Which of 9 crystals of three elements has an effective hole mass of 1.3 mₑ, within 0.1 mₑ? To answer this, candidates are calculated one after another with PBEsol in Quantum ESPRESSO. Values of minimum direct gap from earlier calculations are collected for all candidates in the following table.

```
candidate	structure	minimum direct gap (eV)
AlB3P4	Cm	0.659
SiGe5N8	F-43m	1.909
Cs2HgSe2	Pbam	1.933
AlBP2	P3m1	1.219
AgPN2	I-42d	2.665
Li5AsO	F-43m	0.469
Al8As5P3	Amm2	1.296
Cd7Se2S5	I-4m2	0.748
KYS2	R-3m	2.874
```

The choice was guided by earlier results for crystals of three elements, among which those with a larger minimum direct gap mostly also have a larger effective hole mass.

For the first candidate, Li5AsO, the result is 0.2 mₑ. The value lies below the target. The next candidate, Al8As5P3, has a larger minimum direct gap of 1.296 eV and gives 0.3 mₑ. Because this is too low, we move to a larger minimum direct gap and calculate AgPN2, whose minimum direct gap is 2.665 eV. This gives 1.3 mₑ. The result matches the target of 1.3 mₑ within the tolerance, so this crystal is the one sought.